**Screening crystals that contain cadmium for a given band gap**

We searched 11 crystals that contain cadmium for one with a band gap of 6.17 eV, to within 0.20 eV. Candidates were calculated one after the other with PBE0 in VASP. Before these calculations, the structures were relaxed with a different method, PBE. We list below the mean atomic mass of all candidates, which is known beforehand.

| candidate | structure | mean atomic mass (u) |
|---|---|---|
| MgTi2CdO6 | R3 | 32.84 |
| CdSiN2 | R3m | 42.13 |
| Zn5CdO6 | P3m1 | 44.61 |
| MgCdHg2Te3S | Pm | 119.09 |
| CdPbF4 | P4/mmm | 65.93 |
| MnCdS2 | Cm | 57.87 |
| Cd5Te3Se2 | R3m | 110.28 |
| ZnCd2Se2S | I-4m2 | 80.03 |
| TiCdSi2O7 | C2 | 29.86 |
| HfCdSi2O7 | C2 | 41.73 |
| CdSi2GeO7 | C2 | 32.11 |

Earlier results for crystals that contain cadmium show that those with a higher mean atomic mass mostly have a smaller band gap. We use this to guide the choice of candidates.

1. The search begins with MgCdHg2Te3S. Its band gap is 1.43 eV.
2. This is below the target, so we turned to HfCdSi2O7, whose mean atomic mass of 41.73 u is lower. Its result is 6.11 eV.

This crystal therefore meets the requirement, and no further candidates need to be calculated.